Calculations with GLLB-SC in GPAW 26.7.0 are used to find the strain along the line at right angles to a shortest lattice vector under uniaxial stress at which the band gap of ZrHfSe4 (single layer) is 1.145 eV, within 0.007 eV. Prior to these calculations, all structures were relaxed with PBEsol. The set of settings at which runs are possible is limited to -2.4, -1.2, 0, +1.2 and +2.4 %.

The first run, at -2.4 %, gives 0.749 eV. The search began at an extreme of the available settings. The value obtained there was too low, which leaves only settings on one side. Of these, -1.2 % is taken next and gives 0.920 eV. The straight line through the two most recent results meets the target at roughly +0.4 %. At 0 %, the nearest setting that can be used, the calculation gives 1.087 eV. The value moved towards the target but not far enough. Continuing in the same direction, the run at +1.2 % gives 1.149 eV. With this result inside the tolerance, the search ends. From interpolation between the calculated points, a value of exactly 1.145 eV corresponds to about +1.12 %.

The table below lists every run from the preceding description, ordered by time of execution.

| strain (%) | band gap (eV) |
|---|---|
| -2.4 | 0.749 |
| -1.2 | 0.920 |
| 0 | 1.087 |
| 1.2 | 1.149 |